Calculations with PBEsol in the unnamed code are run on one candidate at a time to find which of 8 crystals of space group R-3m has an effective electron mass of 0.331 mₑ, within 0.010 mₑ.

Earlier calculations give the minimum direct gap of each candidate, and these values are listed in the following table.

| candidate | minimum direct gap (eV) |
|---|---|
| Ca2AuBrO2 | 2.770 |
| AlAgO2 | 2.808 |
| LiAsSe2 | 1.144 |
| GaIn3Cd2O8 | 1.040 |
| Al4InN5 | 3.232 |
| Sc2AlIn2N5 | 1.900 |
| K5CuSb2 | 0.998 |
| KInSe2 | 1.326 |

In earlier results for crystals of space group R-3m, a larger effective electron mass mostly appears together with a larger minimum direct gap, and the search used this relation to decide which candidates to calculate.

1. The first candidate is KInSe2, which gives 0.136 mₑ.
2. The value falls short, so Ca2AuBrO2 is calculated next, as its minimum direct gap of 2.770 eV is larger. This gives 0.525 mₑ.
3. Drawing a straight line through the two most recent results places the target near a minimum direct gap of 2.050 eV. The nearest remaining candidate is Sc2AlIn2N5 (1.900 eV), which yields 0.431 mₑ.

For this search, the expected minimum direct gap lay between 1.326 eV and 1.900 eV, as indicated by the results so far and by the rule used to choose candidates. Since no untried candidate has a minimum direct gap in that window, the search was ended there. The closest value came from Sc2AlIn2N5, at 0.431 mₑ.